### Searching crystals of three elements for a specified density

The aim is to identify, among 9 crystals of three elements, a crystal whose density is 7.737 g/cm³ within 0.200 g/cm³. Candidates are calculated sequentially with r2SCAN, using the unnamed code. Known values of the mean atomic mass are available for all candidates and are given in the following table.

| candidate | structure | mean atomic mass (u) |
|---|---|---|
| Si2CO6 | C2 | 18.24 |
| Si2GeSn | Pm | 61.88 |
| SrZn2Ge2 | I4/mmm | 72.73 |
| VIr4W3 | Imm2 | 171.42 |
| MgSc3O | Pm-3m | 35.03 |
| LaInO | P4/nmm | 89.91 |
| Cu6GeSn | Pmm2 | 71.58 |
| KNbO3 | R3m | 36.00 |
| SiPb3Se | P3m1 | 145.73 |

Earlier results for crystals of three elements show that those with a higher mean atomic mass mostly have a higher density. This guides the choice of candidates.

Starting with MgSc3O, the calculated density is 3.237 g/cm³. Since the value falls short of the target, the search moves to a higher mean atomic mass and takes LaInO (89.91 u). Its result is 6.238 g/cm³. With the value too low, the next choice is SiPb3Se, whose mean atomic mass of 145.73 u is higher. The calculation gives 7.865 g/cm³. This meets the target within the tolerance, and the crystal sought is thus identified.